Which of 12 crystals that contain platinum has a Fermi velocity of 6.6 ×10⁵ m/s, within 0.2 ×10⁵ m/s? Calculations with PBEsol in Quantum ESPRESSO 7.5 are run for one candidate at a time.

The starting point is the volume per atom of each candidate, taken from earlier calculations. The table lists them.

```
candidate	structure	volume per atom (Å³)
AuPt	R-3m	15.878
InCuPt2	P4/mmm	15.098
Fe2CoPt	Cmmm	12.243
PtSi	zinc blende	19.316
GaPt	CsCl type	14.669
CoNiPt	P3m1	12.273
Pd3Pt	Cu3Au type	14.649
TiZn2Pt	Heusler	14.016
Ni2PdPt	Cmmm	12.714
VPt2	Immm	14.132
PtRh3	P-6m2	13.970
NiPtRhRu	Pmmm	13.158
```

In crystals that contain platinum, the Fermi velocity has mostly increased with the volume per atom in earlier results. The search relies on this tendency when choosing candidates.

The search starts with NiPtRhRu, which gives 2.9 ×10⁵ m/s. This result is too low. A crystal with a larger volume per atom is taken next. This is AuPt, with a volume per atom of 15.878 Å³, and it gives 6.6 ×10⁵ m/s. This is the crystal that was looked for. No further candidate needs to be examined.